Which of 12 crystals that contain tantalum has a density of 10.634 g/cm³, within 0.300 g/cm³? We calculate the density one candidate at a time with SevenNet-l3i5 in SevenNet. The table below lists the mean atomic mass of each candidate, which is already known.

| candidate | structure | mean atomic mass (u) |
|---|---|---|
| TaSnPbC | P3m1 | 129.7 |
| BaSrYTaO6 | F-43m | 59.1 |
| TaMo2N3 | P-3m1 | 69.1 |
| TaNb2Ru2W | P4mm | 125.5 |
| Ta2MoN3 | P-6m2 | 83.3 |
| TaAuPb2O6 | Fm-3m | 88.8 |
| Hf3Ta3Sb2 | Pmm2 | 165.2 |
| Na2TaNbO6 | R-3 | 41.6 |
| SrNdTaZnO6 | F-43m | 57.4 |
| Y2TaNbO8 | P2 | 48.3 |
| ZrTaN2 | P-6 | 75.0 |
| ZrTaNb2N4 | Pmm2 | 64.3 |

Earlier results for crystals that contain tantalum show that those with a higher mean atomic mass mostly have a higher density, which helps choose where to look next.

To start, we calculate ZrTaNb2N4 and get 9.557 g/cm³. Too low a value calls for a higher mean atomic mass. The candidate Ta2MoN3, with 83.3 u, is calculated next and gives 12.954 g/cm³. From a straight line through the last two results, the target lies at a mean atomic mass of about 70.3 u. The best match left is TaMo2N3, with 69.1 u, and it gives 10.739 g/cm³. That fits the target of 10.634 g/cm³, so this crystal is the answer.